# BiSbTe2Se (Imm2): finding the strain along [100] under uniaxial stress that gives a chosen mean nearest-neighbour distance

At what strain along [100] under uniaxial stress does the mean nearest-neighbour distance of BiSbTe2Se (Imm2) reach 3.0113 Å, within 0.0005 Å? Calculations with PET-OMAD-S in UPET answer this question. The settings open to calculation are 0, +0.75, +1.5 and +2.25 %.

Starting at 0 %, we obtain 3.0083 Å. The current value is too low. Since stretching a crystal usually moves its atoms apart, the setting should move accordingly. The next run uses +1.5 %. Its value is 3.0143 Å.

A straight line through the last two runs reaches the target at about +0.75 %. The nearest available setting is +0.75 %, and it gives 3.0116 Å. The result falls within the tolerance around the target. The search is complete after three runs.